Selecting from crystals of space group C2 by their longitudinal speeds of sound

Among 10 crystals of space group C2, the task is to identify a crystal whose longitudinal speed of sound equals 7.73 km/s within 0.20 km/s. Each candidate in turn is calculated with PBE in VASP. Earlier calculations provide the volume per atom of each candidate, and the table below summarises them.

```
candidate      volume per atom (Å³)
Ta2Nb3N5                       10.9
ScInSi2O7                      12.1
Mg2Se3C2O3                     20.6
ScInGe2O7                      13.2
Na2BiSbO4                      16.1
Zr2GeO6                        21.6
Mg2C2S3O3                      18.6
LiScBi2O7                      14.0
Si2SeS3                        24.2
Na2AlInSi4O12                  11.2
```

For crystals of space group C2, it is known from earlier results that the volume per atom and the longitudinal speed of sound mostly move in opposite directions: those with a larger volume per atom tend to have a lower longitudinal speed of sound. This served as a guide in choosing.

The first calculation is made for Si2SeS3 and gives 4.20 km/s. This is too low, so a crystal with a smaller volume per atom is tried next: Na2BiSbO4, whose volume per atom is 16.1 Å³. It gives 3.36 km/s. With Na2BiSbO4, the result moved in the direction opposite to the one suggested by the volume per atom. The rule of thumb is thus only approximate, and the search proceeds. With the result too low, Ta2Nb3N5 is chosen next for its smaller volume per atom of 10.9 Å³. It gives 7.60 km/s. This crystal is therefore the one that was sought, found after three runs.